# Among films with (100) faces that contain silicon, a crystal with the right work function

Which of 11 films with (100) faces that contain silicon has a work function of 4.591 eV, within 0.040 eV? To find out, the work function is calculated with r2SCAN in VASP, one candidate at a time.

Earlier calculations already provide the mean nearest-neighbour distance of each candidate, listed in the table below.

\begin{tabular}{lrrr}
\hline
candidate & crystal structure & film & mean nearest-neighbour distance (Å) \\
\hline
TiTaSi2Ge2(100) & C2 & 6.4 Å & 2.565 \\
Sc2AlSi2(100) & P4/mbm & 9.8 Å & 2.555 \\
Hf2SiC(100) & Imm2 & 4.6 Å & 2.173 \\
TiPtSi2(100) & Pmn2\_1 & 6.0 Å & 2.491 \\
HfTiSi3Ge(100) & C2 & 4.3 Å & 2.476 \\
CoNiSi2(100) & P2\_1 & 8.8 Å & 2.250 \\
Si2GeSnC2(100) & I-4m2 & 5.2 Å & 2.014 \\
CoNiPdSi6(100) & Imm2 & 3.8 Å & 2.306 \\
TiMoSi2(100) & Pmn2\_1 & 7.9 Å & 2.432 \\
NiSi2P3(100) & Imm2 & 5.2 Å & 2.202 \\
PdPtSi(100) & I-4m2 & 12.1 Å & 2.422 \\
\hline
\end{tabular}

In earlier calculations on films with (100) faces that contain silicon, a larger mean nearest-neighbour distance has mostly been accompanied by a smaller work function, which gives the search a sensible direction.

First in line is PdPtSi(100), with a calculated work function of 5.027 eV.

The value lies above the target. A larger mean nearest-neighbour distance is needed, and TiTaSi2Ge2(100), with 2.565 Å, gives 4.275 eV.

A linear estimate places the target at a mean nearest-neighbour distance of around 2.505 Å, so the next candidate is TiPtSi2(100), whose mean nearest-neighbour distance is 2.491 Å. It gives 4.591 eV.

TiPtSi2(100) delivers 4.591 eV, within range of 4.591 eV, which brings the search to an end.